Among 9 crystals of space group I-42d, we look for one with a minimum direct gap of 0.73 eV, within 0.06 eV. The minimum direct gap is calculated with LAK in VASP 6.6.1 for one candidate after another. Before these calculations, the structures were relaxed with a different method, r2SCAN.

The following table gives the mean atomic mass of all candidates, known before the search begins.

```
candidate  mean atomic mass (u)
BSi2As                    35.48
SiPbP2                    74.31
InCuSe2                   84.08
ZnGeP2                    49.99
ZnSnP2                    61.51
Ge2SiN4                   32.77
InAgSe2                   95.16
MgSiAs2                   50.56
ZnSiP2                    38.85
```

A useful guide comes from earlier results for crystals of space group I-42d. Those with a higher mean atomic mass mostly have a smaller minimum direct gap, so we pick candidates with this in mind.

The first candidate is ZnSiP2, and its minimum direct gap comes out as 1.94 eV. This is too high, so we turn to a crystal with a higher mean atomic mass: ZnSnP2, whose mean atomic mass is 61.51 u. It gives 1.76 eV. The value lies above the target. Moving to a higher mean atomic mass, we calculate SiPbP2, whose mean atomic mass is 74.31 u, and get 0.77 eV. This crystal meets the requirement, which completes the search.